**Finding the biaxial strain in the (0001) plane at which Ge3C (P6_3mc) reaches a target mean nearest-neighbour distance**

We search for the biaxial strain in the (0001) plane at which the mean nearest-neighbour distance of Ge3C (P6_3mc) equals 2.151 Å within 0.001 Å, using PBE in GPAW. Runs can only be done at 0, +0.75, +1.5 and +2.25 %. Nothing in between is available.

We start at 0 % and obtain 2.145 Å.

So far the result is too low. It is known that stretching a crystal usually moves its atoms apart. This points to +0.75 % as the next setting, and it gives 2.151 Å. That is close enough to the target of 2.151 Å, so the search stops here after two runs.